For MgZnSn2O6 (R3), we look for the biaxial strain in the (0001) plane that brings the minimum direct gap to 1.53 eV, allowing a tolerance of 0.02 eV. Each run is a PBE+D3 calculation in SIESTA. Calculations can be run only at the settings 0, +1.2, +2.4 and +3.6 %.

We begin at 0 %, which gives 1.77 eV. Too high at the first, end-of-range setting. That leaves settings on one side only. The next, +1.2 %, gives 1.66 eV. If we draw a straight line through the last two results, it meets the target near +2.6 %. We therefore run at +2.4 %, the closest available setting, and obtain 1.52 eV. This is within the tolerance, so the search ends here.